Here we ask which of 10 crystals of space group I-4m2 that contain arsenic comes within 0.050 eV of a band gap of 1.236 eV. Calculations with LDA in CP2K are run for one candidate after another. Here are the values of formation energy for the candidates, known from earlier calculations.

```
candidate,formation energy (eV/atom)
Al2InAs2N,-0.4480
Al3SbAs2,-0.3704
In7SbAs6,-0.1849
Ga3Sb2As,-0.1829
In3SbAs2,-0.1582
AlB2AsP2,-0.2035
AlGa2AsP2,-0.4550
Ga7SbAs6,-0.2884
Al7SbAs6,-0.4408
Al2InAsP2,-0.4434
```

Among crystals of space group I-4m2 that contain arsenic, a higher formation energy usually goes with a smaller band gap, according to earlier results. This helps us decide which candidate to try next.

The first candidate is In3SbAs2, and its band gap comes out at 0.000 eV.

That is too low, so next we take a crystal with a lower formation energy: Al3SbAs2, whose formation energy is −0.3704 eV/atom. It gives 1.236 eV.

With that, this crystal meets the target of 1.236 eV, and no further candidates need checking.